The lattice parameter b of Na3LiZn2S4 (Imm2) should reach 7.83 Å, within 0.04 Å. The pressure needed for this is found by SevenNet-0 calculations in SevenNet. Calculations are available only at 0, 5, 10 and 20 GPa.

We start at 0 GPa and obtain 8.60 Å.

The current value is too high, and pressure usually shortens the lattice parameters. The search therefore moves to 10 GPa, which yields 8.09 Å.

The last step went the right way but not far enough, so 20 GPa is next. It gives 7.81 Å.

This is within tolerance of the target, 7.83 Å, and the search ends after three runs.

All runs so far, in chronological order:

```
pressure (GPa)  b (Å)
0                8.60
10               8.09
20               7.81
```